**A target elastic constant C12 among crystals that contain scandium**

This search asks which of 10 crystals that contain scandium has an elastic constant C12 of 77.71 GPa, within 2.00 GPa. We calculate the elastic constant C12 with PET-OMat-S+D3(BJ) in UPET 0.3.1, one candidate at a time.

Each candidate already has a mean nearest-neighbour distance from earlier calculations. The table collects these values.

| candidate | structure | mean nearest-neighbour distance (Å) |
|---|---|---|
| ScAlGaN3 | P3m1 | 2.105 |
| Sc2AlGaN4 | P4/mmm | 2.131 |
| Y2Sc3In2N7 | R3m | 2.300 |
| ScInN2 | R3m | 2.113 |
| YSc2N3 | P-3m1 | 2.290 |
| ScCd2CuS4 | I-42m | 2.380 |
| Sc5InN6 | P4/mmm | 2.226 |
| Y2Sc3N5 | R-3m | 2.301 |
| LuScCl6 | R3 | 2.508 |
| YScN2 | I4_1/amd | 2.277 |

The search draws on a trend from earlier results: crystals that contain scandium with a larger mean nearest-neighbour distance mostly have a lower elastic constant C12.

LuScCl6 comes first and gives an elastic constant C12 of 17.67 GPa. The result falls short of the target. We pick YScN2, with a smaller mean nearest-neighbour distance of 2.277 Å, and obtain 79.06 GPa. This crystal reaches the target of 77.71 GPa within the tolerance, and the search stops.